# Finding the biaxial strain in the (100) plane that gives Ta2O5 (Pmmn) a target strain normal to the plane

This search looks for the biaxial strain in the (100) plane at which Ta2O5 (Pmmn) reaches a strain normal to the plane of -1.2 %, within 0.1 %. I ran the calculations with r2SCAN in the unnamed code. Only the settings -1.6, -0.8, +0.8 and +1.6 % are open to me for calculations.

Starting point: +0.8 %, result -0.6 %. At this point the result is too high. I know that a crystal that is stretched in a plane usually gets thinner across it, so the next setting to try is +1.6 %. It gave -1.2 %. The result lies within the tolerance of the target, so no further runs are needed.